## Search over strain along [010] under uniaxial stress for a set minimum direct gap in AlInS3 (Cm)

This brief seeks the strain along [010] under uniaxial stress that brings the minimum direct gap of AlInS3 (Cm) to 1.639 eV within 0.007 eV, using LDA in ABINIT. Each structure had first been relaxed with PBE+D3(BJ). The available settings are limited to -3, -2, -1 and 0 %.

First run: 1.776 eV at 0 %. Too high at the first, end-of-range setting. That leaves settings on one side only. The next, -2 %, gives 1.692 eV.

From the last two runs, a linear estimate places the target at roughly -3.3 %. The run at -3 %, the nearest setting, yields 1.636 eV. That meets the target of 1.639 eV within the tolerance, and the search stops after three runs.